To see at which strain along [010] under uniaxial stress Nb4AsP3 (Pmm2) attains a volume per atom of 15.89 Å³, within 0.01 Å³, we run a sequence of calculations with PBEsol in VASP 6.6.1. It is worth stating the constraint explicitly: the only settings available for runs are -1.5, -0.75, 0, +0.75 and +1.5 %.

A first run at +0.75 % yields 15.97 Å³. The value so far is too high. Since stretching a crystal usually gives it more volume, the next setting should lie on the side this indicates, and so we take -0.75 %, which gives 15.90 Å³. This result is within the tolerance, so the search is finished.